Search for a target surface energy among films with (010) faces

Which of 11 films with (010) faces has a surface energy of 1.59 J/m², within 0.08 J/m²? The surface energy is calculated with SevenNet-0+D3(BJ) in SevenNet 0.13.0, one candidate at a time. Earlier calculations give the mean nearest-neighbour distance for every candidate, as shown in the following table.

\begin{tabular}{lrrr}
\hline
candidate & crystal structure & film & mean nearest-neighbour distance (Å) \\
\hline
GaIn4Sb3As2(010) & Cm & 4.4 Å & 2.65 \\
NbNO(010) & P2\_1/c & 10.0 Å & 1.98 \\
ScAl5N6(010) & C2/m & 4.4 Å & 2.02 \\
Na2CeYSe4(010) & C2/m & 4.2 Å & 2.77 \\
Al2GaSb3(010) & Imm2 & 19.6 Å & 2.65 \\
GaIn2As3(010) & Cc & 19.0 Å & 2.52 \\
TiSiO4(010) & Cmmm & 9.5 Å & 1.82 \\
Sc4InN5(010) & Immm & 6.8 Å & 2.22 \\
Si2CN4(010) & P2\_1/m & 4.1 Å & 1.52 \\
Al2GaAsP2(010) & Imm2 & 3.9 Å & 2.33 \\
Sr2ZnBiP(010) & P2\_1/m & 8.9 Å & 2.61 \\
\hline
\end{tabular}

Since earlier results for films with (010) faces mostly pair a larger mean nearest-neighbour distance with a lower surface energy, the candidates are chosen accordingly.

The first candidate is Al2GaSb3(010), with a surface energy of 0.69 J/m².

The result falls short of the target. The next candidate therefore has a smaller mean nearest-neighbour distance: Al2GaAsP2(010) (2.33 Å), which gives 0.84 J/m².

This is too low, so a crystal with a smaller mean nearest-neighbour distance is next: ScAl5N6(010), with a mean nearest-neighbour distance of 2.02 Å. It gives 4.16 J/m².

A linear estimate from the last two results places the target near a mean nearest-neighbour distance of 2.26 Å. The closest remaining candidate is Sc4InN5(010), at 2.22 Å, with 1.55 J/m².

This crystal meets the target of 1.59 J/m² within the tolerance, and the search stops.